There are 11 films that contain gallium to choose from. The aim is a band gap of 0.740 eV, within 0.050 eV. Candidates are calculated one after the other with WC in SIESTA 5.4.2.

We begin with known results. Earlier calculations provide the mean nearest-neighbour distance of each candidate, as listed below.

| candidate | crystal structure | film | mean nearest-neighbour distance (Å) |
|---|---|---|---|
| GaAs(110) | zinc blende | 16.1 Å | 2.4609 |
| GaInAsP(11-20) | R3m | 8.1 Å | 2.4506 |
| GaInPd(010) | – | 7 Å, Ga at the surface | 2.6977 |
| Y3GaO6(0001) | – | 10 Å, Ga at the surface | 2.0711 |
| GaBi(110) | zinc blende | 11.4 Å | 2.7510 |
| Ga2Se3(10-11) | R-3c | 8.0 Å | 2.5008 |
| AlGaInN3(100) | – | 10 Å, Ga at the surface | 1.9461 |
| Nb3GaSi3As2(100) | – | 10 Å, Ga at the surface | 2.5816 |
| GaInBi2(11-20) | R-3m | 4.3 Å | 2.8653 |
| GaCuSe2(110) | I-42d | 5.9 Å | 2.3931 |
| GaIn2P3(100) | I-4m2 | 8.1 Å | 2.4580 |

For films that contain gallium, earlier results indicate that the mean nearest-neighbour distance and the band gap tend to move in opposite directions. This informs which candidate to try. The starting candidate is AlGaInN3(100). The value obtained is 1.099 eV. The result lies above the target. We therefore turn to a crystal with a larger mean nearest-neighbour distance: Y3GaO6(0001), at 2.0711 Å. Its value is 3.871 eV. Against expectation, Y3GaO6(0001) moved away from the target. The mean nearest-neighbour distance is a useful guide, but not a complete one. We proceed. With the result above the target, I move to GaInBi2(11-20), whose mean nearest-neighbour distance of 2.8653 Å is larger. The calculation gives 0.000 eV. On a linear estimate, the target corresponds to a mean nearest-neighbour distance of about 2.7135 Å. The nearest remaining candidate is GaInPd(010), with a mean nearest-neighbour distance of 2.6977 Å. It yields 0.000 eV. The result lies below the target. We therefore turn to a crystal with a smaller mean nearest-neighbour distance: Ga2Se3(10-11), at 2.5008 Å. Its value is 0.765 eV. The result matches the target of 0.740 eV. This crystal is the one sought.